Our aim was to locate the strain along [11-20] under uniaxial stress at which WO3 (P6/mmm) has a uniaxial stress of -4.448 GPa, allowing a deviation of 1.000 GPa, and we did this through a series of HSE06 calculations in the unnamed code. The set of settings we were able to run comprises -2.4, -1.2, +1.2 and +2.4 % and nothing else.

At +1.2 %, the first calculation returned 4.682 GPa. Since more stretching needs more tensile stress, and the value found so far was too high, the search shifted to -2.4 %, where the result was -9.936 GPa. A straight line through the last two runs reaches the target at about -1.0 %. The nearest available setting is -1.2 %, and the run there gave -4.899 GPa. Since this is within the tolerance, the search was complete.